At which pressure does the longitudinal speed of sound of AlCo (CsCl type) reach 7.91 km/s, within 0.03 km/s? I answer this question with PBEsol calculations in Quantum ESPRESSO. I can only run the calculation at the following settings: 0, 3, 6, 9 and 12 GPa.

A run at 12 GPa comes first, and it yields 8.04 km/s.
My first run used a setting at the end of the range, and its value came out too high. Only settings on one side remain, so I try 9 GPa next, which gives 7.91 km/s.
This is within the tolerance, so the search ends here.